Our target is a Fermi velocity of 7.3 ×10⁵ m/s, within 0.2 ×10⁵ m/s, among 12 crystals with the Heusler structure. Candidates are calculated one at a time with SCAN in GPAW. All structures were taken from an earlier relaxation with PBEsol. The mean atomic mass is already known for every candidate and is listed below.

```
candidate  mean atomic mass (u)
Ti2NiMo                    62.6
LiInAg2                    84.4
ScGaNi2                    58.0
AgPd2Bi                   132.4
YInAg2                    104.9
ScGaPd2                    81.9
YInCu2                     82.7
YInAu2                    149.4
Ti2PtMo                    96.7
AuPd2Bi                   154.7
Ti2AlMo                    54.7
ScInAg2                    93.9
```

In earlier results for crystals with the Heusler structure, candidates with a higher mean atomic mass mostly also had a higher Fermi velocity, so we let the mean atomic mass steer the search. The first candidate is ScGaNi2, with a Fermi velocity of 4.9 ×10⁵ m/s. Being below the target, this calls for a candidate with a higher mean atomic mass. LiInAg2, at 84.4 u, gives 13.2 ×10⁵ m/s. A linear estimate from the two latest results points to a mean atomic mass around 65.6 u, and Ti2NiMo (62.6 u) is the nearest candidate still left. It gives 3.6 ×10⁵ m/s. Following a straight line through the previous two results, the target lies at a mean atomic mass of about 71.0 u. We therefore take ScGaPd2, whose mean atomic mass of 81.9 u is closest among the rest, and obtain 6.8 ×10⁵ m/s. The last two results, joined by a straight line, suggest a mean atomic mass of about 84.9 u. Among the remaining crystals, YInCu2 with 82.7 u is closest. Its result is 7.4 ×10⁵ m/s. This meets the target of 7.3 ×10⁵ m/s within the tolerance, so the search ends with this crystal.